### The mean nearest-neighbour distance of crystals that contain boron and a search for a target value

This part looks for a crystal among 10 crystals that contain boron whose mean nearest-neighbour distance is 2.3943 Å, with a tolerance of 0.0300 Å. Candidates are calculated one after the other with r2SCAN, using GPAW.

Each candidate's mean atomic mass is known in advance and appears in the table below.

```
candidate,structure,mean atomic mass (u)
Nb5MoB3C3,P3m1,52.4
AlB3N4,P-43m,14.4
BSbP2,P-4m2,48.6
InGeB,P6_3/mmc,66.1
GaBSb2,P-4m2,81.0
AlBSb2,R3m,70.3
ScB3N4,P-43m,16.7
MoB,WC type,53.4
In2BP3,I-4m2,55.6
In3BP2N2,P-4m2,55.7
```

Earlier results for crystals that contain boron show that those with a higher mean atomic mass mostly also have a larger mean nearest-neighbour distance. This was used to guide the choice of candidates.

The search starts with MoB, which gives 2.2712 Å. The value is too low. The next choice is therefore In3BP2N2, which has a higher mean atomic mass of 55.7 u, and its result is 2.1325 Å. Against the rule of thumb, In3BP2N2 gives a value further from the target. So the mean atomic mass is only a rough guide, and more candidates are tried. Since the result is below the target, a crystal with a higher mean atomic mass is chosen next. This is AlBSb2, whose mean atomic mass is 70.3 u, and it gives 2.3890 Å. With this value inside the tolerance, this crystal is the one that was looked for.